This section records a search for the biaxial strain in the (001) plane that brings the volume per atom of MgPb2TeO6 (Fm-3m) to 12.87 Å³, with a tolerance of 0.02 Å³. All runs use PET-OMAD-S in UPET. Calculations are available only at the following settings: -0.75, 0, +0.75 and +1.5 %.

The first run, at 0 %, gives 13.00 Å³. It is known that stretching a crystal usually gives it more volume. With the current value too high, the next run therefore uses -0.75 % and returns 12.88 Å³. That is close enough to 12.87 Å³, and no further runs are made. In total two runs were needed.